### Matching the in-plane stress of Si5Ge (P3m1) to a target through the biaxial strain in the (0001) plane

Question: which biaxial strain in the (0001) plane gives Si5Ge (P3m1) an in-plane stress of −4.4 GPa, to within 0.4 GPa? Runs with UPET 0.3.1 at the PET-OMAD-S level settle it. The calculations are limited to -2, -1, +1 and +2 %.

First result: 1.8 GPa, at +1 %.

The current value is too high. More stretching needs more tensile stress, so −2 % is the next choice, and it gives −4.2 GPa. The target, −4.4 GPa, is met within tolerance, and the search ends.